**Adjusting the biaxial strain in the (001) plane to reach a wanted band gap in MgSO4 (Cmcm)**

Exercise: find the biaxial strain in the (001) plane for which the band gap of MgSO4 (Cmcm) equals 5.716 eV to within 0.006 eV. We use PBEsol, as implemented in VASP 6.6.1. The calculations are limited to the settings -1.5, -1, -0.5 and 0 %.

Step 1: run at 0 %. The value is 5.627 eV. A first result below the target at the outermost setting leaves only one direction open. The search therefore turns to -0.5 % and finds 5.673 eV. A straight line through the last two runs reaches the target at about -0.97 %. The nearest available setting is -1 %. It gives 5.715 eV. The value matches the target within the tolerance. The search is complete after three runs.